Calculations with rev-vdW-DF2 in VASP, done for one candidate at a time, are used to find which of 10 crystals that contain tungsten has an elastic constant C12 of 39 GPa, within 1 GPa. For each candidate, earlier calculations provide the formation energy:

<table>
<tr><th>candidate</th><th>structure</th><th>formation energy (eV/atom)</th></tr>
<tr><td>WTeS</td><td>P6_3mc</td><td>-0.45</td></tr>
<tr><td>NbWSe2S2</td><td>P3m1</td><td>-0.88</td></tr>
<tr><td>NbWTe4</td><td>P-6m2</td><td>-0.24</td></tr>
<tr><td>WMoO4</td><td>P-6m2</td><td>-2.07</td></tr>
<tr><td>WMoSe4</td><td>P-6m2</td><td>-0.62</td></tr>
<tr><td>WMoS4</td><td>P-6m2</td><td>-1.00</td></tr>
<tr><td>ReWTe4</td><td>P-6m2</td><td>0.09</td></tr>
<tr><td>W3MoTe3Se5</td><td>P3m1</td><td>-0.38</td></tr>
<tr><td>WS2</td><td>P6_3/mmc</td><td>-0.97</td></tr>
<tr><td>WSeS</td><td>P3m1</td><td>-0.75</td></tr>
</table>

For crystals that contain tungsten, earlier results point to a trend: a higher formation energy mostly comes with a lower elastic constant C12. The choice of candidates follows it. Starting with WMoO4, the calculation gives 173 GPa. Since the result is too high, the next candidate has a higher formation energy. W3MoTe3Se5, with -0.38 eV/atom, gives 34 GPa. The last two results, joined by a straight line, point to a formation energy of about -0.44 eV/atom. Taking WTeS (-0.45 eV/atom), the closest remaining, gives 35 GPa. The next candidate, WMoSe4, has a lower formation energy (-0.62 eV/atom), as the last result was too low. It gives 40 GPa. The target of 39 GPa is met within the tolerance by this crystal, and no further candidates are needed.